**Locating a crystal with a specified electronic permittivity among crystals that contain chlorine**

Calculations with PBE in Quantum ESPRESSO 7.5 were made, one candidate at a time, to find which of 11 crystals that contain chlorine reached an electronic permittivity of 2.836, within 0.070.

The table below lists the minimum direct gap of the candidates, as obtained in earlier calculations.

```
candidate   structure  minimum direct gap (eV)
Rb3BrCl2        P-6m2                    4.230
K4NaCl5          I4/m                    4.984
Cs3BrCl2         Immm                    4.481
MgH4Cl2O2        C2/m                    5.452
LuBi2ClO4      P4/mmm                    1.665
Na4BrCl3       I4/mmm                    4.675
Cs2AgBiCl6      Fm-3m                    2.777
Rb2BrCl        P4/mmm                    4.188
Cs2PdCl6        Fm-3m                    1.440
AlCl3            R-3c                    3.151
CsCl        rock salt                    4.863
```

Among crystals that contain chlorine, earlier results had shown that a larger minimum direct gap was mostly accompanied by a lower electronic permittivity. I used this to choose the next candidate.

The search began with K4NaCl5, which gave 2.328. The result was too low. A candidate with a smaller minimum direct gap was therefore chosen, Rb3BrCl2 at 4.230 eV, and it gave 2.358. As the result lay below the target, AlCl3 was taken next for its smaller minimum direct gap of 3.151 eV, and it gave 3.688. A straight line through the last two results placed the target at a minimum direct gap of about 3.842 eV. Of the remaining candidates, Rb2BrCl came nearest, with 4.188 eV, and gave 2.704. The closest value obtained was 2.704, for Rb2BrCl. The results up to that point, read together with the rule used to choose candidates, indicated that the wanted crystal would have a minimum direct gap between 3.151 eV and 4.188 eV. Because no remaining candidate had a minimum direct gap within that range, the search was concluded after four runs without a match.